## AlB2N3 (C2/m): finding the right pressure for a target density

So for AlB2N3 (C2/m), we're looking for the pressure where the density comes out at 2.457 g/cm³, within 0.005 g/cm³. The runs are rev-vdW-DF2, done in VASP. We can't pick any setting we like. We can run at 0, 0.5, 1 and 1.5 GPa, and only there.

Let's begin at 0 GPa. We get 2.421 g/cm³. The last value was too low. We know pressure raises the density. That tells us the side to search. 0.5 GPa is next, and it gives 2.459 g/cm³.

That is within the tolerance. We stop here. Interpolated between the runs, the setting for exactly 2.457 g/cm³ is about 0.474 GPa.